The question is which share of Sc replaced by Ga brings the density of LaScTe3 (P3m1) to 5.2 g/cm³, within 0.1 g/cm³. Calculations with PBE+D3(BJ) in VASP 6.6.1 answer it. Runs are possible only at 0, 33.3, 66.7 and 100 %.

Starting at 66.7 % yields 5.4 g/cm³. That is too high. The direction is not yet clear, so a second run follows at 33.3 %. It gives 5.2 g/cm³. This is close enough to 5.2 g/cm³. The search is complete.